For SiO2 (rutile), the biaxial strain in the (100) plane giving a strain normal to the plane of 1.80 % within 0.20 % is located with PBE+D4 calculations in CP2K 2026.2. Runs exist for -2, -1, +1 and +2 % and for no other setting.

We start at +2 %, which gives -1.70 %. The value so far is too low. Since a crystal that is stretched in a plane usually gets thinner across it, the next setting is +1 %, which gives -0.90 %.

From a straight line through the last two results, the target lies at about -2.4 %. We run at -2 %, the nearest setting available, and obtain 1.88 %. This lies within tolerance, so the search stops after three runs.